Problem: find the biaxial strain in the (001) plane at which the strain normal to the plane of SiC (zinc blende) reaches −0.7 % within 0.1 %. The strain normal to the plane is calculated with PBE in VASP. The set of permitted settings is restricted to -1, -0.5, +0.5 and +1 %.

Run 1: at −0.5 %, result 0.3 %. The setting +1 % is chosen next, since the value so far is too high and a crystal that is stretched in a plane usually gets thinner across it. The calculation at +1 % gives −0.7 %. The result lies within the tolerance, so the search ends here.